Among 9 crystals that contain tin, is there one whose mean nearest-neighbour distance comes to 2.4893 Å, within 0.0300 Å? The mean nearest-neighbour distance of each candidate is worked out in turn, using PBEsol in GPAW. The candidates and their known values of mean atomic mass are these:

| candidate | structure | mean atomic mass (u) |
|---|---|---|
| CdSnO2 | I4mm | 66 |
| Au3Sn | Fm-3m | 177 |
| Si6Ge5Sn5 | Cm | 70 |
| HfSnO4 | P2_12_12 | 60 |
| TiSnTe4 | Imma | 113 |
| Sr2TiSnO6 | Fm-3m | 44 |
| SiGeSn | Imm2 | 73 |
| ZrPdSn | half-Heusler | 105 |
| HfGeSn2O8 | Immm | 51 |

Looking at earlier results for crystals that contain tin, a higher mean atomic mass generally comes with a larger mean nearest-neighbour distance. This trend, limited to crystals that contain tin, shapes the search.

The first candidate is CdSnO2, with a mean nearest-neighbour distance of 2.1585 Å. Too low, so we turn to a higher mean atomic mass, choosing ZrPdSn (105 u), which gives 2.7302 Å. That is too high, so the next candidate should have a lower mean atomic mass: SiGeSn, with 73 u. It gives 2.4779 Å. With that result, the search has found its crystal, after three runs.